Choosing among crystals that contain oxygen to match a set density

The question here is which of 9 crystals that contain oxygen has a density of 6.6 g/cm³, to within 0.1 g/cm³. We calculate the density for one candidate at a time with PBE in ABINIT 10.8.3.

The table below gives the mean atomic mass of each candidate, which is already known.

<table>
<tr><th>candidate</th><th>mean atomic mass (u)</th></tr>
<tr><td>Li2MoSnO6 (R3)</td><td>32.5</td></tr>
<tr><td>ScTaO4 (Cmmm)</td><td>48.3</td></tr>
<tr><td>Ca2SbPO6 (Fm-3m)</td><td>32.9</td></tr>
<tr><td>LaAlO3 (P3m1)</td><td>42.8</td></tr>
<tr><td>MgTiO3 (R3c)</td><td>24.0</td></tr>
<tr><td>Sr2H3NO6 (P-62m)</td><td>24.0</td></tr>
<tr><td>YCuO2 (R-3m)</td><td>46.1</td></tr>
<tr><td>RbLi6BiO6 (R-3m)</td><td>30.9</td></tr>
<tr><td>Zr3HfO8 (P-4m2)</td><td>48.3</td></tr>
</table>

Among crystals that contain oxygen, a higher mean atomic mass has mostly gone with a higher density in earlier results. We use this to choose the next candidate. The first candidate is MgTiO3, and its density comes out as 3.8 g/cm³. Too low, then, so we look for a higher mean atomic mass and pick ScTaO4 (48.3 u). The result is 6.6 g/cm³. This is the crystal we were looking for, so the search ends here.